Question: at which biaxial strain in the (0001) plane does W2Mo2Se7S (P3m1) reach a minimum direct gap of 1.39 eV, to within 0.01 eV? The answer comes from PBE+D3(BJ) calculations run in VASP. We only have calculations at -1.5, -1, -0.5 and 0 %, so those are the settings to choose from.

At 0 %, the first result is 1.25 eV.

At the end of the range, the first run gave a value that is too low. That leaves settings on one side only. Next is -0.5 %, which gives 1.31 eV.

The last two points, joined by a straight line, hit the target at about -1.17 %. At -1 %, the nearest setting on offer, the result is 1.37 eV.

The last step went the right way but not far enough, so the next run goes further, to -1.5 %. It gives 1.42 eV.

Between the neighbouring settings -1.5 % and -1 % the result passes the target of 1.39 eV, but both miss it by more than the tolerance. So no setting fits. The closest one is -1 %, with 1.37 eV, and a straight line between the two results crosses the target at about -1.20 %.